One at a time, 9 crystals of space group P3_221 are examined with PBEsol in GPAW to find a crystal whose minimum direct gap comes to 1.19 eV, within 0.20 eV. Previous calculations have established the mean nearest-neighbour distance of all the candidates, which are summarised in the table below.

| candidate | mean nearest-neighbour distance (Å) |
|---|---|
| AlPO4 | 1.58 |
| AlBiO4 | 1.81 |
| AlAsO4 | 1.71 |
| HgS | 2.41 |
| AlNO4 | 1.44 |
| S | 2.08 |
| AlSbO4 | 1.78 |
| SiS2 | 2.15 |
| Se | 2.44 |

In crystals of space group P3_221, as earlier calculations show, a larger mean nearest-neighbour distance mostly coincides with a smaller minimum direct gap. The search takes this tendency as its guide.

The first calculation, for S, yields 2.12 eV. With the value above the target, HgS is chosen for its larger mean nearest-neighbour distance of 2.41 Å. Its result is 1.06 eV. This is the crystal the search was meant to find, and it took two runs to reach it.